# Tuning the Grüneisen parameter of LaS (rock salt) by share of S replaced by P

Find the share of S replaced by P at which LaS (rock salt) has a Grüneisen parameter of 1.56, within 0.01. The runs use PBEsol in VASP 6.6.1. Only the settings 0, 25, 50, 75 and 100 % can be used for runs.

The first run, at 75 %, gives 1.46. This is too low, and one run cannot show which way to go, so a second run is made at 25 %. It gives 1.56. This matches 1.56 within the tolerance, which ends the search.